# Screening crystals of space group Imma by formation energy

Our target is a formation energy of -0.915 eV/atom, within 0.030 eV/atom, among 9 crystals of space group Imma. The formation energy is calculated one crystal at a time with PBE in GPAW. From earlier calculations we already know the mean nearest-neighbour distance of each candidate:

| candidate | mean nearest-neighbour distance (Å) |
|---|---|
| KTeSeO6 | 2.0539 |
| PdGeO2 | 2.0585 |
| LuInSn | 3.1256 |
| LuGaPb | 2.9154 |
| BaCaCl2F2 | 2.6654 |
| ScInFeS4 | 2.4135 |
| Li2ZrTi | 2.9254 |
| ZrTaMn | 2.7229 |
| Na2BiSbSe4 | 2.9588 |

We can use a trend from earlier results. For crystals of space group Imma, the formation energy is mostly higher where the mean nearest-neighbour distance is larger.

The first candidate, PdGeO2, comes out at -0.754 eV/atom.

The value is too high. Going to a smaller mean nearest-neighbour distance, the next candidate is KTeSeO6 at 2.0539 Å, giving -0.928 eV/atom.

That matches -0.915 eV/atom within the tolerance, so this crystal is our answer.